The aim is to find the biaxial strain in the (11-20) plane at which the mean nearest-neighbour distance of InAlN2 (P3m1) reaches 1.954 Å, within 0.002 Å. This is determined by calculations with PBEsol in VASP. Results may be obtained at -2, -1, 0, +1 and +2 %, but not at intermediate or other settings.

The initial run is made at +1 % and gives 1.961 Å.

At this stage the result was too high. It is known that stretching a crystal usually moves its atoms apart. Accordingly, the search moved to 0 %, where the calculated value was 1.953 Å.

The target of 1.954 Å is reached at 0 %, with a value of 1.953 Å. This completes the search after two runs.

By interpolation between the calculated points, the setting for exactly 1.954 Å is about +0.12 %.